# Solution: a crystal among crystals of four elements with a set band gap

Problem: find a crystal among 13 crystals of four elements with a band gap of 0.89 eV, within 0.10 eV. Method: calculate the band gap with PBE in the unnamed plane-wave code, candidate by candidate. The formation energy of the candidates, from earlier calculations, is as follows.

| candidate | structure | formation energy (eV/atom) |
|---|---|---|
| GaInSbAs | I2_12_12_1 | -0.1881 |
| YScAl2O6 | Imm2 | -3.2092 |
| BaSrIn2O5 | Cc | -2.0682 |
| MgPb4Te2Se3 | R3m | -0.5902 |
| KLaTi2O6 | Pmm2 | -3.0429 |
| KLiPdBr4 | Pmmm | -1.1127 |
| TaCo8NiW2 | Pmm2 | -0.1255 |
| Zr2PtSnS8 | C2/c | -0.8962 |
| K4ZnBiAs | R3m | -0.4101 |
| Li2MgSiS4 | Pmn2_1 | -1.1871 |
| Cu2Au4Pd3Sb3 | P3m1 | 0.0776 |
| Ba2ZrTiO6 | P4/mmm | -3.1790 |
| HfTi2WO8 | Cmm2 | -2.7878 |

For crystals of four elements, earlier results show that formation energy and band gap mostly move in opposite directions: a higher formation energy usually means a smaller band gap. The choice follows from this.

Our first choice is TaCo8NiW2, and its band gap is 0.00 eV. The result is below the target. We therefore turn to a crystal with a lower formation energy, namely Zr2PtSnS8 (-0.8962 eV/atom), and obtain 0.69 eV. A straight line through the last two results puts the target at a formation energy of about -1.1196 eV/atom. Among the remaining candidates, KLiPdBr4 comes nearest, with -1.1127 eV/atom, and gives 0.92 eV. The search is therefore complete after three runs, and this crystal is the answer.